Finding the biaxial strain in the (0001) plane that gives Zr2CN (R-3m) a target volume per atom

At which biaxial strain in the (0001) plane does the volume per atom of Zr2CN (R-3m) come to 12.510 Å³, within 0.030 Å³? To answer this, PBEsol calculations are run in Quantum ESPRESSO 7.5 at several settings. Only the settings -1.5, -0.75, 0, +0.75 and +1.5 % can be computed.

The first run, at 0 %, gives 12.272 Å³. Because stretching a crystal usually gives it more volume, and the value so far is too low, the workflow moves to +0.75 %. This run gives 12.397 Å³. From the last two runs, a linear estimate puts the target at about +1.43 %. The run is made at +1.5 %, the nearest available setting, and gives 12.522 Å³. This value matches 12.510 Å³ within the tolerance, which ends the search.